Calculations with r2SCAN in the unnamed plane-wave code are used to find the biaxial strain in the (0001) plane at which the volume per atom of Ta2CN (P3m1) comes to 13.019 Å³, within 0.020 Å³. For this question the available settings are -3, -2, -1 and 0 %. No other values can be computed.

At −2 %, the first run yields 13.172 Å³. Here the value is too high, and stretching a crystal usually gives it more volume. This points to −3 % as the next setting, which yields 13.008 Å³. The target, 13.019 Å³, is reached within the tolerance, so the search ends. An interpolation between the runs places the exact value of 13.019 Å³ at about −2.93 %.